Which of 10 crystals that contain gallium has an effective electron mass of 0.21 mₑ, within 0.01 mₑ? Candidates were calculated one after another with PBEsol in VASP 6.6.1. Structural relaxation had been carried out beforehand with PBE.

For each candidate, the table below lists the band gap from earlier calculations.

```
candidate        band gap (eV)
Ga2O3 (C2/m)              1.93
VGaO4 (Cmmm)              0.39
Ga7Sb3AsP3 (R3)           0.37
Y3GaO6 (R3)               3.97
ScZnGaO4 (Imma)           2.46
Al2Ga3InN6 (Cm)           1.61
YGaO3 (R3c)               3.34
AlGaIn2O6 (R3)            1.91
GaN (wurtzite)            1.67
AlGa4InN6 (Cm)            1.49
```

Guided by earlier results for crystals that contain gallium, candidates were chosen on the basis that a larger band gap mostly goes with a larger effective electron mass among them.

We began with ScZnGaO4, whose effective electron mass comes out as 0.27 mₑ.

Next, Ga2O3 was chosen for its smaller band gap of 1.93 eV, since the previous value was too high. It yields 0.22 mₑ.

No other candidates were needed, because this crystal meets the target of 0.21 mₑ within the tolerance.